**Matching a required density within crystals with the cubic Laves structure**

Of 11 crystals with the cubic Laves structure, which reaches a density of 3.0 g/cm³, within 0.3 g/cm³? Calculations with PBE in the unnamed code answer this, one candidate at a time.

The candidates and their known mean atomic mass are as follows.

| candidate | mean atomic mass (u) |
|---|---|
| K2Ta | 86.38 |
| Co2Ru | 72.98 |
| Cr2Re | 96.73 |
| CO2 | 14.67 |
| BSe2 | 56.25 |
| TiTa2 | 136.59 |
| Hg2Ru | 167.42 |
| HfN2 | 68.83 |
| Be2Bi | 75.67 |
| In2Cl | 88.36 |
| Na2Hf | 74.82 |

Among crystals with the cubic Laves structure, those with a higher mean atomic mass have mostly had a higher density in earlier results, and the search uses this.

1. The first candidate is Hg2Ru, with a density of 14.0 g/cm³.
2. Too high. Next is a crystal with a lower mean atomic mass: BSe2, at 56.25 u. It gives 4.3 g/cm³.
3. This is too high, so the next candidate has a lower mean atomic mass: CO2, with 14.67 u. It gives 2.8 g/cm³.

That is close enough to the target, and this crystal is the one looked for.